The question is which of 15 crystals of space group P3m1 has a minimum optical phonon frequency of 53.0 cm⁻¹, within 3.0 cm⁻¹. I answer it by calculating the candidates one after another with PET-OMat-S in UPET.

Earlier calculations already provide the volume per atom of each candidate. I list these values here.

```
candidate     volume per atom (Å³)
ZrNb3Mo2C3                    14.1
Al3Ga3BiAs5                   25.2
ScAl4BN6                      10.5
AlCuRh                        13.7
B3BiSbAs                      17.8
Zn4TeSe2S                     24.2
Co2NiCu                       11.0
HfPbSbN                       24.1
Ga3In3Sb2As4                  28.9
HgPbTeSe                      39.3
Ti2NbCN2                      10.3
Si3GeSn2                      25.9
Mn2NiSeS2                     15.5
MgZn3S4                       20.9
AgRhIr2                       15.1
```

Earlier results for crystals of space group P3m1 show that those with a larger volume per atom mostly have a lower minimum optical phonon frequency, and I used this to guide my choice. The first calculation, for Al3Ga3BiAs5, gives 31.8 cm⁻¹. Since the result is too low, I moved to MgZn3S4, whose volume per atom is smaller at 20.9 Å³. The result is 54.0 cm⁻¹. This is the crystal I was looking for, so the search ends after two runs.